Calculations with PBEsol in Quantum ESPRESSO are run on one candidate at a time to find which of 10 films with (10-10) faces has a surface energy of 2.76 J/m², within 0.10 J/m².

Earlier calculations supply the mean nearest-neighbour distance for the candidates, tabulated here.

| candidate | crystal structure | film | mean nearest-neighbour distance (Å) |
|---|---|---|---|
| Zn2SeS(10-10) | P6_3mc | 10.1 Å | 2.30 |
| Ba2TiNbS6(10-10) | P-3m1 | 11.7 Å | 2.55 |
| Al6SbAs3P2(10-10) | P31m | 18.1 Å | 2.41 |
| Al6Co2NiRu3(10-10) | P-3m1 | 3.6 Å | 2.39 |
| CaHgSb(10-10) | P-62m | 13.8 Å | 3.02 |
| ZrCdN2(10-10) | R-3m | 3.8 Å | 2.14 |
| Ta2WN3(10-10) | P-62m | 8.9 Å | 2.01 |
| Cd3TeSe2(10-10) | P6_3mc | 11.4 Å | 2.64 |
| MgZnO2(10-10) | R-3m | 3.5 Å | 1.98 |
| Ti2CN(10-10) | R-3m | 3.5 Å | 1.98 |

In films with (10-10) faces, as earlier results show, a lower surface energy mostly accompanies a larger mean nearest-neighbour distance. The search uses this as a guide.

Starting with Ti2CN(10-10), the calculated surface energy is 3.01 J/m².

Too high, so the search moves to a larger mean nearest-neighbour distance and takes Ta2WN3(10-10), with 2.01 Å. The result is 2.77 J/m².

The search ends with this crystal, which meets the target after two runs.